The aim is a strain normal to the plane of 1.3 % (tolerance 0.3 %) for NiSe2 (CdI2 type), to be reached by varying the biaxial strain in the (0001) plane. Calculations use rVV10 in the unnamed plane-wave code. Only the settings -2.4, -1.2, +1.2 and +2.4 % are admissible for the calculations.

The search begins at +1.2 %, with a result of -1.4 %. -2.4 % is chosen next because the value is too low and a crystal that is stretched in a plane usually gets thinner across it. This run gives 3.0 %. Drawing a straight line through the last two results points to about -1.0 %. The run at -1.2 %, closest to this, gives 1.4 %. The result is close enough to the target of 1.3 %, so no further runs are needed.